LDA calculations in SIESTA are used to find at which biaxial strain in the (0001) plane the band gap of Mo4Se7S (P3m1) equals 0.729 eV, within 0.020 eV. The crystal structures had been relaxed with r2SCAN+D3(BJ) before these calculations. Calculations can be carried out only at the following settings: -2, -1, 0, +1 and +2 %.

The search starts at 0 %, which gives 0.586 eV.

To find the direction, a second run is made at +2 %, because the first value is too low. The result is 0.235 eV.

Using a straight line through the last two runs, the estimate is about -0.8 %. The nearest setting, -1 %, yields 0.738 eV.

The target of 0.729 eV is met at -1 %, with 0.738 eV, after three runs.